We look for an estimated Vickers hardness of 2.6 GPa, to within 0.1 GPa, among 11 crystals that contain antimony, calculating the candidates one by one with MACE-MPA-0+D3(BJ) in MACE.

Before starting, we gather the formation energies of the candidates from earlier calculations, as shown in the table below.

| candidate | formation energy (eV/atom) |
|---|---|
| In3SbAs2 (Pm) | -0.12 |
| AlGa2SbAs2 (Imm2) | -0.24 |
| Al4GaSb4P (R3m) | -0.14 |
| Al4Ga2SbAs3P2 (P1) | -0.38 |
| In4SbP3 (P-43m) | -0.11 |
| Al6SbAs5 (P3m1) | -0.35 |
| Ga2In2Sb3As (R3m) | -0.10 |
| Al3Ga3SbAs5 (Cm) | -0.31 |
| AlGa4Sb5 (I-4m2) | -0.11 |
| Al2Ga4Sb3P3 (Pmm2) | -0.23 |
| InSb (zinc blende) | -0.04 |

To choose the next candidate, we rely on a trend seen in earlier results for crystals that contain antimony: a higher formation energy mostly comes with a lower estimated Vickers hardness.

1. Starting with In4SbP3, we get 3.5 GPa.
2. To bring the result down, we choose InSb, whose formation energy is higher at -0.04 eV/atom. The calculation gives 2.6 GPa.

This is the crystal we were looking for, and the search ends here.